A crystal with the wanted mean nearest-neighbour distance among crystals that contain nickel

The question was which of these 14 crystals that contain nickel has a mean nearest-neighbour distance of 2.6432 Å, give or take 0.0200 Å. I ran the candidates one by one with PBEsol in VASP. Here are the candidates with their known mean atomic masses:

<table>
<tr><th>candidate</th><th>mean atomic mass (u)</th></tr>
<tr><td>FeNiRu2 (C2/m)</td><td>79.17</td></tr>
<tr><td>Na2Ni2CS (P4mm)</td><td>34.57</td></tr>
<tr><td>SrNiAgP2 (I-4m2)</td><td>63.23</td></tr>
<tr><td>Ti2NiPtSi2Ge2 (Pm)</td><td>68.87</td></tr>
<tr><td>NiO (Cmc2_1)</td><td>37.35</td></tr>
<tr><td>Ni2AgSn (Heusler)</td><td>85.99</td></tr>
<tr><td>MnNi2Sb (P4/mmm)</td><td>73.52</td></tr>
<tr><td>Al6NiPtRh4 (P4/mmm)</td><td>68.94</td></tr>
<tr><td>NiCu5 (P-3m1)</td><td>62.74</td></tr>
<tr><td>Ba2NiWO6 (Fm-3m)</td><td>61.32</td></tr>
<tr><td>MnFe3CoNi (Amm2)</td><td>56.68</td></tr>
<tr><td>Ni2CuSn (Heusler)</td><td>74.91</td></tr>
<tr><td>HfNiRu2Si4 (Pm)</td><td>68.96</td></tr>
<tr><td>NiCu2SnS4 (I-4)</td><td>54.09</td></tr>
</table>

Earlier results for crystals that contain nickel show that those with a higher mean atomic mass mostly have a larger mean nearest-neighbour distance. I used that to pick the next candidate.

First up was Ti2NiPtSi2Ge2. The result was 2.4641 Å. Too low. Next was FeNiRu2, with a higher mean atomic mass of 79.17 u. The result was 2.5423 Å. The result was below the target. So I went to a higher mean atomic mass and chose Ni2AgSn (85.99 u). That gave 2.6359 Å. That matches 2.6432 Å within the tolerance. This is the one. It took three runs.